# Volume per atom of SiGe (P-6m2) as a function of share of Ge replaced by Sn

For SiGe (P-6m2), the share of Ge replaced by Sn is varied until the volume per atom is within 0.3 Å³ of 22.0 Å³. All runs use PET-OMat-S in UPET. No runs are provided outside the set 0, 16.7, 50, 83.3 and 100 %.

At 16.7 %, the first calculation yields 22.9 Å³. Since the result exceeds the target and one run cannot show the trend, 83.3 % is tried next. Result: 26.8 Å³.

From the last two points, a straight line predicts the target at about 1 %. Running at 0 %, the nearest available value, gives 22.0 Å³. The result matches 22.0 Å³ within the tolerance. The search ends after three runs.